### The degree of spin polarisation near the Fermi level across crystals of space group I-4m2 and how to hit a target

This section looks for a crystal among 9 crystals of space group I-4m2 whose degree of spin polarisation near the Fermi level is 13.7 %, give or take 2.0 %. Candidates are calculated one by one with PBEsol in GPAW. We used crystal structures relaxed earlier with PBE. We already know the mean atomic mass of each candidate, collected in the table below.

```
candidate	mean atomic mass (u)
ZrTiCoSi2	50.8
LaMnCoGe2	79.6
Li2CrFeO4	23.2
MnFePt2	125.2
FeCoPd2	81.9
TiNbO4	34.1
Li2FeNiO4	24.1
FeCoNi2	58.0
CeCuAgGe2	91.4
```

Among crystals of space group I-4m2, earlier results indicate that the mean atomic mass and the degree of spin polarisation near the Fermi level tend to rise together. This is used to guide the choice.

1. The first candidate is MnFePt2, with a degree of spin polarisation near the Fermi level of 55.4 %.
2. Too high, so a lower mean atomic mass is called for. The next choice is FeCoNi2, at 58.0 u, and it yields 67.6 %.
3. Here the trend fails: FeCoNi2 lands further from the target, so factors other than the mean atomic mass must play a part. The search goes on. With the result above the target, we try Li2FeNiO4, whose mean atomic mass of 24.1 u is lower. Its result is 37.0 %.
4. The last result is too high, which points to a crystal with a lower mean atomic mass. For Li2CrFeO4, with 23.2 u, we get 14.4 %.

This is the crystal we were looking for, so the search stops here.